## Finding the strain along [001] under uniaxial stress that gives Al2AsP (P-4m2) a desired maximum zone-centre phonon frequency without LO shift

The question addressed here is at which strain along [001] under uniaxial stress the maximum zone-centre phonon frequency without LO shift of Al2AsP (P-4m2) reaches 416.6 cm⁻¹, within 0.8 cm⁻¹, and it is answered by LDA calculations in Quantum ESPRESSO. Calculations are available only at -3, -1.5, 0, +1.5 and +3 %, so the answer can be given only in terms of these settings.

Starting at 0 %, the first run returns 420.3 cm⁻¹. This value is above the target, and to find out which way to proceed a second run is made at +3 %, which gives 411.7 cm⁻¹. From a straight line through the last two results, the target should be reached at about +1.3 %, and the run at the nearest available setting, +1.5 %, yields 416.2 cm⁻¹. With this value inside the tolerance, the search is complete, having taken three runs in total.

All of the calculations mentioned in this section are gathered in the following table, which preserves the order in which they were made.

| strain (%) | max. phonon at Γ, no LO shift (cm⁻¹) |
|---|---|
| 0 | 420.3 |
| 3 | 411.7 |
| 1.5 | 416.2 |